Using rVV10 in the unnamed code, we search for the pressure at which the lattice parameter c of H17C20N2ClO4 (P1) equals 8.878 Å within 0.020 Å. Keep in mind that runs exist for 0, 1.5, 3 and 4.5 GPa only.

We start at 0 GPa and get 9.346 Å. At this point the result is too high, and pressure usually shortens the lattice parameters. The search therefore continues with 1.5 GPa, which yields 9.151 Å.

A straight line through the last two runs reaches the target at about 3.6 GPa. The nearest available setting is 3 GPa, which gives 9.023 Å. Fitting a straight line through the last two runs gives about 4.7 GPa for the target. The next run is therefore at 4.5 GPa, the nearest available setting, and gives 8.887 Å. We are within the tolerance now, so the search stops here after four runs.